**Setting the density of AlGa3O6 (Cm) by adjusting the pressure**

I search for the pressure at which the density of AlGa3O6 (Cm) comes to 5.205 g/cm³, accepting a deviation of 0.010 g/cm³. Each run is a PBE calculation in VASP 6.6.1. For the calculations, I am limited to 0, 2, 4 and 8 GPa.

A first run at 0 GPa yields 5.147 g/cm³. 2 GPa is the next setting I try, because the value is too low and pressure raises the density. It yields 5.210 g/cm³. That is close enough to the target of 5.205 g/cm³, and I stop. Interpolating between the runs, I would expect exactly 5.205 g/cm³ at about 1.84 GPa.